Which of 9 crystals that contain manganese has a maximum zone-centre phonon frequency without LO shift of 499 cm⁻¹, within 20 cm⁻¹? The maximum zone-centre phonon frequency without LO shift is calculated for one candidate at a time with SevenNet-l3i5 in SevenNet. Already available for all candidates is the mean atomic mass, listed here.

```
candidate           mean atomic mass (u)
Mn2FeCoB4 (Pm)                      33.5
MnCrSb2 (Pnnm)                      87.6
HfTiMn2O6 (R3)                      43.2
MnNiP2 (P-3m1)                      43.9
MnFe3CoNi3 (P-4m2)                  57.2
MnWMoB2 (Cmmm)                      71.3
MnFeGe2 (P2_1)                      64.0
Mn2Ni4HgGe (R-3m)                   77.2
Ca3MnO4 (P4/mmm)                    29.9
```

For crystals that contain manganese, earlier results point to a trend: a higher mean atomic mass mostly comes with a lower maximum zone-centre phonon frequency without LO shift. The choice of candidates follows it. For MnNiP2, the first candidate, the result is 285 cm⁻¹. With the value below the target, Ca3MnO4 is tried next for its lower mean atomic mass of 29.9 u. The result is 489 cm⁻¹. With this crystal found, the search is complete after two runs.